### Lattice parameter c of NiPd2PtGe4 (Pm) as a function of share of Ge replaced by Si

For NiPd2PtGe4 (Pm), the share of Ge replaced by Si is varied until the lattice parameter c is within 0.01 Å of 6.15 Å. All runs use PBE in SIESTA 5.4.2. The data set contains runs at 0, 25, 50, 75 and 100 % and at no other settings.

The first run, at 0 %, gives 6.18 Å.

The search started at an end of the setting range. That run gave a value above the target, so the remaining candidates all lie on one side of it. 25 % is next and gives 6.15 Å. This value meets the target within the tolerance, and the search is finished after two runs.